At which pressure does the volume per atom of Si9Ge (Cm) reach 19.57 Å³, within 0.06 Å³? Calculations with SevenNet-l3i5 in SevenNet 0.13.0 are used to find it. Runs are possible at 0, 1.5, 3 and 6 GPa only.

The first run, at 0 GPa, gives 20.73 Å³.

Because pressure lowers the volume per atom, a value that is too high calls for a move toward 1.5 GPa. That run gives 20.40 Å³.

The last two results, joined by a straight line, reach the target at about 5.3 GPa. At 6 GPa, the nearest available setting, the result is 19.53 Å³.

That meets the target of 19.57 Å³. Search complete.